# Determination of the strain along [001] under uniaxial stress that gives TaNb3C4 (Pmmm) the required density

Calculations with r2SCAN in VASP are carried out at several settings of strain along [001] under uniaxial stress in order to determine where the density of TaNb3C4 (Pmmm) reaches 9.314 g/cm³, within 0.010 g/cm³. Runs can be carried out at -1.5, 0, +1.5 and +3 % only.

The search begins at 0 %, where the result is 9.386 g/cm³. With the value too high, the relation that stretching a crystal usually lowers its density determines the side on which to continue. The run at +3 % returns 9.250 g/cm³.

On a linear estimate from the last two runs, the target lies near +1.6 %. The closest setting available is +1.5 %, and the result there is 9.319 g/cm³. This is sufficiently close to 9.314 g/cm³, and the search concludes at this point.